The strain along [001] under uniaxial stress required for SiO2 (I4_1/amd) to have a minimum optical phonon frequency of 332 cm⁻¹, within a tolerance of 1 cm⁻¹, is found through a series of PBEsol calculations in Quantum ESPRESSO. Calculations are available only at the settings -2, -1, 0, +1 and +2 %.

At 0 %, the initial run gives 337 cm⁻¹. The result lies above the target. Since one run alone does not indicate the direction, a second run follows at -1 %, giving 340 cm⁻¹. The last two runs, joined by a straight line, point to roughly +1.7 %. At +2 %, the closest setting that can be used, the result is 332 cm⁻¹. This satisfies the tolerance, which concludes the search.